We want to find the biaxial strain in its plane at which AlGaIn4Te3Se3 (single layer) has a mean nearest-neighbour distance of 2.5988 Å, within 0.0010 Å. The runs are done with r2SCAN, using VASP. We should keep in mind that runs can only be made at the following settings: -1.5, -0.75, 0, +0.75 and +1.5 %.

The first run, at 0 %, gives 2.5911 Å. The value so far is too low. Since stretching a crystal usually moves its atoms apart, the next setting should lie on the side this indicates, and so we take +0.75 %, which gives 2.5984 Å. With this the target of 2.5988 Å is reached within the tolerance, and the search ends after two runs.